At which biaxial strain in the (001) plane does LiGa2AgS4 (I-42m) have a band gap of 1.52 eV, to within 0.01 eV? We address this with PBEsol calculations in GPAW 26.7.0. The set of possible settings was limited to -1.2, 0, +1.2 and +2.4 %.

The starting point is 0 %. It gives 1.46 eV.

The value falls short of the target. A second run at -1.2 % is needed to find the direction. It yields 1.52 eV. This value meets the target of 1.52 eV within the tolerance. The search is complete.